The task: find which of 12 films with (010) faces reaches a net spin moment per atom of 0.616 μB, within 0.080 μB, calculating one candidate at a time with PBE in Quantum ESPRESSO 7.5.

Earlier calculations supply the following values of density of states near the Fermi level:

<table>
<tr><th>candidate</th><th>crystal structure</th><th>film</th><th>DOS within 0.2 eV of the Fermi level (states/eV per atom)</th></tr>
<tr><td>HfTi2TaSi4(010)</td><td>–</td><td>10 Å, Ta at the surface</td><td>0.7</td></tr>
<tr><td>MnNiP(010)</td><td>Pnma</td><td>3.4 Å</td><td>0.7</td></tr>
<tr><td>FeCoB2(010)</td><td>P2_1/m</td><td>7.5 Å</td><td>0.6</td></tr>
<tr><td>Fe3Co2Ni(010)</td><td>Cmmm</td><td>11.7 Å</td><td>1.0</td></tr>
<tr><td>CoCuAg(010)</td><td>P2_1/m</td><td>5.4 Å</td><td>0.9</td></tr>
<tr><td>VBiN2F2(010)</td><td>Cmmm</td><td>15.1 Å</td><td>0.6</td></tr>
<tr><td>Ti4GaCdSi2(010)</td><td>–</td><td>10 Å, Cd at the surface</td><td>0.9</td></tr>
<tr><td>Fe5Ni(010)</td><td>Cmmm</td><td>6.0 Å</td><td>1.1</td></tr>
<tr><td>Zr2Ti2VN5(010)</td><td>Immm</td><td>4.4 Å</td><td>0.6</td></tr>
<tr><td>AlCo(010)</td><td>C2/m</td><td>7.7 Å</td><td>1.0</td></tr>
<tr><td>ScMnAu4(010)</td><td>C2/m</td><td>5.4 Å</td><td>0.6</td></tr>
<tr><td>NaLaNi2O4(010)</td><td>Amm2</td><td>3.6 Å</td><td>0.3</td></tr>
</table>

Among films with (010) faces, a higher density of states near the Fermi level mostly goes with a larger net spin moment per atom, according to earlier results. The search uses this.

First comes FeCoB2(010), which gives 0.267 μB.

That is too low, so a crystal with a higher density of states near the Fermi level comes next: HfTi2TaSi4(010), with 0.7 states/eV per atom. It gives 0.048 μB.

The step to HfTi2TaSi4(010) went away from the target despite the rule of thumb. Since the density of states near the Fermi level is not all that counts, the search goes on. Since the result was below the target, I moved to CoCuAg(010), with a higher density of states near the Fermi level of 0.9 states/eV per atom, and got 0.606 μB.

The search therefore ends here with the crystal sought.